Problem: find the uniaxial strain along z for which the calculated shortest interatomic distance of Cu3SbS4 (I-42m) lies within 0.001 Å of 2.255 Å. Method: PBEsol, in the unnamed plane-wave code. Only the following settings are available for runs: -3, -2.25, -1.5, -0.75 and 0 %.

At 0 %, the starting point, the result is 2.260 Å. At this stage the value is too high. Physics helps with the next step: stretching a crystal usually moves its atoms apart. We therefore choose -0.75 %, which gives 2.254 Å. We have reached the target of 2.255 Å within the tolerance, which ends the search. An interpolation between the runs places the exact value of 2.255 Å at about -0.625 %.